**Search over biaxial strain in the (001) plane for a set volume per atom of Ta2Nb2Si3Ge (Pm)**

The question is which biaxial strain in the (001) plane brings the volume per atom of Ta2Nb2Si3Ge (Pm) to 16.35 Å³, within 0.02 Å³. Calculations with PET-OMat-S in UPET answer it. The set of possible settings is limited to -1.5, -0.75, 0, +0.75 and +1.5 %.

Starting at +0.75 % yields 16.53 Å³.

So far the result is too high. Since stretching a crystal usually gives it more volume, the next setting is -0.75 %. It gave 16.34 Å³.

This is close enough to 16.35 Å³. The search is complete.